Finding the pressure at which GeSnO4 (Cmmm) reaches a target lattice parameter a

At what pressure does GeSnO4 (Cmmm) reach a lattice parameter a of 6.467 Å, within 0.005 Å? Calculations with SevenNet-l3i5 in SevenNet can answer that, as follows. Runs can be set up at 0, 2.5, 5 and 7.5 GPa, but not at any setting other than these.

At 0 GPa the result is 6.534 Å. So far the result is too high, and because pressure usually shortens the lattice parameters, the search moves to 2.5 GPa. That run gives 6.500 Å.

Fitting a straight line to the last two runs gives roughly 4.9 GPa. Taking the nearest available setting, 5 GPa, the result is 6.469 Å. That falls within the tolerance around the target, which ends the search.